The question for Co3Pd (C2/m) is at which biaxial strain in the (001) plane its volume per atom reaches 11.735 Å³, within 0.020 Å³. We answer it with PBEsol calculations in VASP 6.6.1. The available settings are -1.5, -0.75, 0, +0.75 and +1.5 %, and any answer must come from this list.

A first run at −0.75 % yields 11.445 Å³. Our current value was too low. Physics helps here: stretching a crystal usually gives it more volume. That fixes the side of the next setting, +0.75 %, and the run there gave 11.681 Å³. Since the last step did not go far enough, the next setting is +1.5 %, further in the same direction, with a result of 11.800 Å³. Settings +0.75 % and +1.5 % sit next to each other and their results enclose the target of 11.735 Å³. Neither is close enough to count. The nearer one is +0.75 %, which gave 11.681 Å³. Drawing a straight line between the two results, the target would be met at roughly +1.09 %.